At which thickness of a film with (110) faces does the mean nearest-neighbour distance of BaTe (rock salt) reach 3.29 Å, within 0.01 Å? This is answered here by calculations with PBEsol in VASP. For reference, the available settings are 4.9, 9.8, 14.7 and 19.7 Å, and no others.

The first run, at 14.7 Å, gives 3.40 Å. With the value too high and only one point so far, we add a run at 9.8 Å, which gives 3.36 Å.

That was a step in the right direction, though too short. At 4.9 Å, further along, the result is 3.29 Å. That is close enough to the target of 3.29 Å, and the search stops here.